Among 9 crystals of space group P3m1, one with a density of states near the Fermi level of 0.325 states/eV per atom within 0.007 states/eV per atom is sought. Candidates are calculated one after the other with PBE+D3 using CP2K. The crystal structures used in these calculations had previously been relaxed with PBEsol.

The mean atomic mass of each candidate is already known and is listed in the following table.

```
candidate,mean atomic mass (u)
MgZnCdTe3,97
AlCuAg2,77
SrAl2InSb,76
Si3GeSnC3,39
CuAgAuSn,122
GaInAsN,68
In2CuAg,100
CuAgSn2,102
Al2CuAg,56
```

Earlier results for crystals of space group P3m1 show that those with a higher mean atomic mass mostly also have a higher density of states near the Fermi level. This tendency guides the choice of candidates here.

1. The calculation for CuAgSn2, taken first, gives 0.431 states/eV per atom.
2. The result is above the target, which points to a crystal with a lower mean atomic mass. For GaInAsN, with a mean atomic mass of 68 u, the value obtained is 0.329 states/eV per atom.

This crystal is therefore the one that was sought, and the search ends after two runs.